**Selection among crystals that contain bismuth by transverse speed of sound**

Candidates: 12 crystals that contain bismuth. The transverse speed of sound of each is calculated in turn with PET-OMat-S in UPET until one reaches 1.836 km/s within 0.100 km/s. For guidance, the already known mean atomic mass of the candidates is tabulated below.

| candidate | structure | mean atomic mass (u) |
|---|---|---|
| GaRu2Bi | P2_1 | 120 |
| Ni2BiAs | P-6m2 | 100 |
| Al2In3Bi2As3 | R3m | 104 |
| B8BiSb3As4 | I-4m2 | 60 |
| LuScBiP | P2_1/m | 115 |
| LaAl2BiO6 | R3 | 50 |
| Sc2TlBi3 | P-6m2 | 154 |
| K4Bi3 | Cmcm | 112 |
| FeRuBi2O6 | R3 | 67 |
| InCu4Bi | F-43m | 96 |
| AlB3Bi2As2 | Cm | 78 |
| PbBi | rock salt | 208 |

Guide for crystals that contain bismuth: a higher mean atomic mass mostly means a lower transverse speed of sound, according to earlier results.

Starting with LaAl2BiO6, the calculated transverse speed of sound is 3.589 km/s. Since the value exceeds the target, GaRu2Bi is chosen next for its higher mean atomic mass of 120 u. Result: 1.862 km/s. This is the crystal sought, and the search ends.